I looked for the biaxial strain in the (11-20) plane at which the strain normal to the plane of GaInO3 (R3c) hits 1.34 % (tolerance 0.10 %), using LDA in CP2K. Runs are only available at -1.6, -0.8, +0.8 and +1.6 %.

At +1.6 % the result is -1.32 %. So far the result is too low. Because a crystal that is stretched in a plane usually gets thinner across it, the setting moves to -0.8 %, which gives 0.66 %. The last two runs, joined by a straight line, put the target near -1.62 %. The closest available, -1.6 %, gives 1.32 %. That is close enough, so the search stops after three runs.